# Adjustment of the lattice parameter b of BiPO4 (Cmcm) by pressure

The following runs, performed with PET-OMAD-S in UPET 0.3.1, seek the pressure that brings the lattice parameter b of BiPO4 (Cmcm) to 6.14 Å, with a tolerance of 0.01 Å. Calculations are available only at the following settings: 0, 3, 6 and 12 GPa.

The first run, at 6 GPa, gives 6.22 Å. So far the result is too high. It is known that pressure usually shortens the lattice parameters. The search therefore moves to 12 GPa, which yields 6.14 Å. The deviation from the target is within the tolerance, and the search stops here.